Identifying a crystal with a specified elastic constant C13 among crystals of space group R3m

This section searches 16 crystals of space group R3m for an elastic constant C13 of 28 GPa, with a tolerance of 7 GPa. The elastic constant C13 of each candidate is computed in turn with SevenNet 0.13.0 at the SevenNet-0 level. The following table gives the volume per atom of every candidate. These values come from earlier calculations.

| candidate | volume per atom (Å³) |
|---|---|
| TiRuCN | 10.358 |
| Al2In2SbAs3 | 27.923 |
| LiHg5O3F5 | 16.157 |
| K5AuCO | 36.056 |
| LiAlSe2 | 23.645 |
| Ga2In3Sb2As3 | 29.791 |
| Nb2MnCoSb2 | 17.902 |
| Sc2Al3In2N7 | 10.623 |
| Si4Ge2SnC3 | 15.423 |
| InB3Sb2P2 | 18.151 |
| ZrCrCN | 10.668 |
| YAlO3 | 12.133 |
| Ca2ClF3 | 17.269 |
| AlB4N5 | 6.821 |
| Ti4CrFe2Co | 13.217 |
| Li2Mg2PN | 13.918 |

Among crystals of space group R3m, a larger volume per atom has mostly gone together with a lower elastic constant C13 in earlier results, and the choice was made accordingly.

The first calculation is for Sc2Al3In2N7 and gives 90 GPa. Too high a value calls for a larger volume per atom. The next candidate, InB3Sb2P2 with 18.151 Å³, gives 63 GPa. A straight line through the last two results puts the target at a volume per atom of about 27.910 Å³. Of the candidates left, Al2In2SbAs3 comes nearest, with 27.923 Å³, and it gives 36 GPa. From the last two results, a linear estimate gives roughly 30.818 Å³ for the volume per atom. The candidate left that comes nearest is Ga2In3Sb2As3 (29.791 Å³). It gives 30 GPa. Ga2In3Sb2As3 gives 30 GPa and meets the target after four runs.